The task is to find which of 10 crystals of space group Cmmm has a density of 12.2 g/cm³, within 0.2 g/cm³. The density is calculated with MS2 in VASP, one candidate at a time.

The table below gives the mean atomic mass of each candidate, which is known beforehand.

| candidate | mean atomic mass (u) |
|---|---|
| HfTi | 113.2 |
| BaSr2Ru3O9 | 50.7 |
| MnZn6 | 63.9 |
| Ta3NbC4 | 85.5 |
| HfGeO4 | 52.5 |
| TiTa3C4 | 79.8 |
| TaNb | 136.9 |
| ZrHf | 134.9 |
| ScHf | 111.7 |
| NbRe | 139.6 |

The choice is guided by what earlier results show for crystals of space group Cmmm: a higher mean atomic mass usually comes with a higher density.

The search starts with Ta3NbC4. Its density is 12.8 g/cm³.

This is too high, so the next candidate should have a lower mean atomic mass: MnZn6, with a mean atomic mass of 63.9 u. It gives 7.3 g/cm³.

The two latest results, taken on a straight line, point to a mean atomic mass of roughly 83.1 u. We choose TiTa3C4, whose mean atomic mass of 79.8 u is the nearest remaining, and obtain 12.3 g/cm³.

Its result lies within the tolerance of the target, so this is the crystal sought, found after three runs.